Matching a target minimum optical phonon frequency within a set of crystals with the Heusler structure

Which of 11 crystals with the Heusler structure has a minimum optical phonon frequency of 154.71 cm⁻¹, within 2.00 cm⁻¹? To answer this, we run LDA calculations in VASP, one candidate at a time.

Earlier calculations give the mean nearest-neighbour distance of each candidate, as listed below.

```
candidate,mean nearest-neighbour distance (Å)
Li2MgPb,2.89
LiAlCu2,2.49
Li2AuPd,2.55
AgAuPd2,2.71
Li2MgTl,2.84
CuAu2Sn,2.80
AlNi2Mo,2.51
LiGa2Ir,2.58
VCo2Si,2.40
AlFe2Mo,2.49
ScHgPd2,2.78
```

The choice follows a trend from earlier results. In crystals with the Heusler structure, the minimum optical phonon frequency is mostly lower when the mean nearest-neighbour distance is larger.

The first candidate is ScHgPd2, and its minimum optical phonon frequency is 110.21 cm⁻¹. The value falls short of the target. We therefore try LiGa2Ir, which has a smaller mean nearest-neighbour distance of 2.58 Å, and obtain 155.14 cm⁻¹. The search stops here, after two runs, because this crystal meets the target closely enough.